Goal: find the biaxial strain in the (100) plane at which SiSn2CO8 (C2) has a volume per atom of 14.452 Å³, give or take 0.030 Å³. Method: PBE in VASP 6.6.1. For this check, the available settings are 0, +1, +2 and +3 %, so the answer has to come from one of those.

Starting point 0 %, result 14.296 Å³. Stretching a crystal usually gives it more volume. Given that the value is too low, +1 % is the sensible next setting, and it gives 14.463 Å³. That is within the tolerance, so the search stops here. If one wanted exactly 14.452 Å³, interpolation points to about +0.93 %.